**Finding the pressure that gives InAg5Sn2 (Pmm2) a chosen lattice parameter c**

Target: a lattice parameter c of 5.2845 Å ± 0.0050 Å for InAg5Sn2 (Pmm2). Setting varied: pressure. Method: PBE, run in VASP. Only the settings 0, 1, 2 and 4 GPa are available for runs.

A first run at 0 GPa yields 5.3141 Å. So far the value is too high, and pressure usually shortens the lattice parameters. Hence the next run uses 1 GPa. Result: 5.2859 Å. With 5.2859 Å, the setting 1 GPa meets the target of 5.2845 Å.